At what share of Nb replaced by Ta does the lattice parameter c of NbP (I4_1md) come to 11.4140 Å, within 0.0060 Å? Calculations with PET-MAD-S 1.6 in UPET 0.3.1 answer this. The available settings are limited to 0, 25, 50, 75 and 100 %.

We start at 0 % and get 11.4344 Å.

The first run already used a setting at one end of the range, and its result came out too high. That leaves only the settings on one side, so the next run uses 25 %, which gives 11.4181 Å.

This lies within the tolerance around the target of 11.4140 Å, and the search stops after two runs.